### Searching among crystals of space group P3m1 that contain nitrogen for a wanted formation energy

The goal is to find which of 12 crystals of space group P3m1 that contain nitrogen has a formation energy of -0.252 eV/atom, within 0.040 eV/atom. The formation energy is calculated with PET-OMAD-S in UPET 0.3.1, one candidate at a time.

Earlier calculations provide the volume per atom of all candidates. These values are listed below.

```
candidate   volume per atom (Å³)
TaW2Mo3N6                   11.8
InB3As2N2                   12.3
Al4Ga2Sb5N                  25.9
GaB3As2N2                   11.1
TiTaW2N4                    11.9
Al4In2Sb5N                  27.4
Sc3Al2BN6                   11.6
In6PN5                      16.9
MgMoN2                       9.8
YGa3In2N6                   13.8
AlGa4InN6                   11.9
YAlGaN3                     10.6
```

We use a trend to guide the search. For crystals of space group P3m1 that contain nitrogen, earlier results link a larger volume per atom to a higher formation energy in most cases.

The search begins with TiTaW2N4. Its formation energy is -0.696 eV/atom.

The value lies below the target. A crystal with a larger volume per atom is therefore next. This is In6PN5, at 16.9 Å³. The result is 0.033 eV/atom.

A straight line through the last two results puts the target at a volume per atom of about 14.9 Å³. Of the remaining candidates, YGa3In2N6 comes nearest, with 13.8 Å³. It gives -0.465 eV/atom.

After three runs, no matching crystal was found. The search rule and the earlier results set the expected volume per atom between 13.8 Å³ and 16.9 Å³. However, no untried candidate has a volume per atom in this interval. The nearest result belongs to YGa3In2N6, with a value of -0.465 eV/atom.